Target: a band gap of 3.45 eV, within 0.20 eV. The candidates are 12 crystals of space group R3. Their band gap is calculated one by one with PBEsol in ABINIT. The mean atomic mass needs no calculation here. The known values are listed below.

```
candidate  mean atomic mass (u)
ZnPbBi2O6                 78.65
Sc3AlO6                   25.78
HfZn2SiO6                 43.33
NaTi2BiO6                 42.37
Li2ZnCdF6                 30.57
AlGa3Se6                  71.00
GaIn2BiO6                 60.43
Ru4Si3Pb                  86.97
LuYScAlO6                 43.18
Li2GeTeO6                 31.01
Li2TiMoO6                 25.37
Ga5InSb6                  99.50
```

Among crystals of space group R3, a higher mean atomic mass mostly goes with a smaller band gap. Earlier results show this. The choice of candidate follows from it. The opening candidate is Ga5InSb6, with a result of 0.00 eV. The result is too low. Next comes HfZn2SiO6, with a lower mean atomic mass of 43.33 u. Its value is 3.49 eV. It matches the target of 3.45 eV. The search stops after two runs.